Which biaxial strain in its plane brings the film height of HfBiCl (single layer) to 4.204 Å, within 0.006 Å, can be answered with PBE calculations in VASP, and that is what was done here. Only 0, +1, +2 and +3 % are available as settings for the runs.

Starting at +3 %, the calculation yields 4.128 Å.

The first run used the setting at the very end of the range, and its result was too low, so the search continued with the settings on the only side left, beginning with +1 %. It gave 4.205 Å. That falls within the tolerance, so no further runs are needed.